The task is to find the pressure at which SnSeS (P3m1) has a density of 5.55 g/cm³, within 0.02 g/cm³. I use LDA in CP2K 2026.2 for the calculations. Keep in mind that the calculations cover just 0, 0.5, 1 and 1.5 GPa. Values in between were not computed.

Starting at 0.5 GPa, I obtain 5.60 g/cm³.

With the value too high, I look at what we know: pressure raises the density. This points me to 0 GPa, and that run gives 5.52 g/cm³. The target of 5.55 g/cm³ falls between the results of the neighbouring settings 0 GPa and 0.5 GPa, and neither lies within the tolerance. So I end without a match and note 0 GPa as the closest, with 5.52 g/cm³. Drawing a straight line between the two results, I estimate about 0.19 GPa.